Using VASP 6.6.1 with PBE, I looked for the biaxial strain in the (010) plane at which the volume per atom of KAg3Se2 (C2/m) came to 25.873 Å³, allowing a deviation of 0.070 Å³. Runs were possible at -1.5, 0, +1.5 and +3 % and at no other settings.

The starting point was 0 %, and the run there gave 24.896 Å³.

With the result too low, I used the fact that stretching a crystal usually gives it more volume to pick the side of the next step. +3 % gave 25.902 Å³.

With that run inside the tolerance, the search was complete after two runs.

An interpolation between the calculated points gave about +2.91 % for exactly 25.873 Å³.